### The volume per atom of Ga4SbAs3 (R3m) as a function of biaxial strain in the (0001) plane

Calculations with GFN1-xTB, run in tblite 0.8.0, were set up to find the biaxial strain in the (0001) plane at which the volume per atom of Ga4SbAs3 (R3m) reached 24.46 Å³, give or take 0.04 Å³. Only a fixed set of settings was available for the simulations: -2.4, -1.6, -0.8 and 0 %.

At 0 %, the starting point, the result was 25.31 Å³. The value so far was too high. Since stretching a crystal usually gives it more volume, the next run used -0.8 %, which gave 25.03 Å³. According to a linear estimate from the last two points, the target lay at about -2.43 %. The run at -2.4 %, the nearest setting, gave 24.47 Å³. The value was within the tolerance of the target, which ended the search after three runs.

The table that follows records all the runs in the order they took place.

\begin{tabular}{lr}
\hline
strain (\%) & volume per atom (Å³) \\
\hline
0 & 25.31 \\
-0.8 & 25.03 \\
-2.4 & 24.47 \\
\hline
\end{tabular}